The aim is to find the share of Ge replaced by Si at which the formation energy of Ge5Sn3 (R3) reaches 0.288 eV/atom, within 0.006 eV/atom. This is determined from SevenNet-0 calculations in SevenNet. No runs can be made at settings other than 0, 20, 60, 80 and 100 %.

At 20 %, the first calculation gives 0.146 eV/atom. The result lies below the target. With only one run the trend is unknown, so 0 % is tried next and gives 0.119 eV/atom. Reversing direction, the next run is at 80 % and yields 0.276 eV/atom. Moving further in the same direction to 100 % gives 0.306 eV/atom. None of the available settings reaches 0.288 eV/atom within the tolerance. The target lies between the results of the adjacent settings 80 % and 100 %, and 80 % is the closer of the two at 0.276 eV/atom. Linear interpolation gives an estimate of about 88 %.